Crystals that contain aluminium: screening by maximum zone-centre phonon frequency without LO shift

This section searches 12 crystals that contain aluminium for one whose maximum zone-centre phonon frequency without LO shift is 938.5 cm⁻¹, within 30.0 cm⁻¹. Each candidate is calculated separately with SevenNet-l3i5 in SevenNet.

Earlier calculations give the following values of volume per atom for the candidates.

| candidate | structure | volume per atom (Å³) |
|---|---|---|
| Al2Si | CdI2 type | 15.69 |
| AlInCu2Te4 | I-4 | 29.55 |
| Al3Cu2Rh | Fmm2 | 14.14 |
| Al7As4P3 | C2 | 22.20 |
| Hf3Nb3Al6C10 | P-3m1 | 11.65 |
| Lu2TiAlO6 | Fm-3m | 10.65 |
| MgAl4SnO8 | C2/m | 10.79 |
| NbAl10W | P312 | 15.76 |
| AlFe3 | Cu3Au type | 12.13 |
| BaHfAl2O6 | P4/mmm | 10.63 |
| AlGaO3 | R3c | 9.38 |
| Al3NiCuPt | P4mm | 13.41 |

Among crystals that contain aluminium, earlier calculations indicate that those with a larger volume per atom generally have a lower maximum zone-centre phonon frequency without LO shift, and the selection was made on this basis.

1. The first calculation, for MgAl4SnO8, yields a maximum zone-centre phonon frequency without LO shift of 650.4 cm⁻¹.
2. The result lies below the target, so BaHfAl2O6, whose volume per atom is smaller at 10.63 Å³, is calculated next. It yields 954.0 cm⁻¹.

This crystal is therefore the one sought.